**Finding a crystal with a given mean nearest-neighbour distance among crystals that contain arsenic**

Goal: a mean nearest-neighbour distance of 2.3696 Å (tolerance 0.0100 Å) among 9 crystals that contain arsenic. Method: PET-OMAD-S in UPET, one candidate per run.

For every candidate, the mean atomic mass was known beforehand. It is listed below.

| candidate | structure | mean atomic mass (u) |
|---|---|---|
| Al6Sb5As | Pm | 70 |
| Al3Ga2Sb3As2 | Cm | 74 |
| Cd2SiGeAs2P2 | C2 | 67 |
| TaAsP | P4/mmm | 96 |
| In6Sb3AsP2 | Pmm2 | 99 |
| In8As7P | Pm | 92 |
| B5As2PN2 | R3m | 26 |
| Zn4InAs3 | P4/mmm | 75 |
| Al2GaAsP2 | Imm2 | 43 |

For crystals that contain arsenic, earlier results show that a higher mean atomic mass mostly goes with a larger mean nearest-neighbour distance, and I choose the next candidate on that basis.

Starting candidate: TaAsP, result 2.6712 Å. Since the value exceeds the target, I took Al6Sb5As, whose mean atomic mass is lower at 70 u. The result was 2.5974 Å. To bring the value down, I picked Cd2SiGeAs2P2, with a lower mean atomic mass (67 u), and got 2.3708 Å. This is the crystal the search was meant to find, and no further candidates need checking.